For BeTe (zinc blende), the electron affinity depends on the thickness of a film with (110) faces. Using HSE06@PBE in GPAW 26.7.0, we search for the thickness of a film with (110) faces that gives 3.416 eV, within 0.007 eV. Before the calculations, each structure was relaxed using PBEsol. Consider only 5.9, 9.9, 13.9 and 17.8 Å, since runs at any other setting are not possible here.

The first run, at 13.9 Å, gives 3.401 eV.

Too low. To learn which way to move, a second run follows at 9.9 Å, giving 3.419 eV. This lies within the tolerance, and the search ends.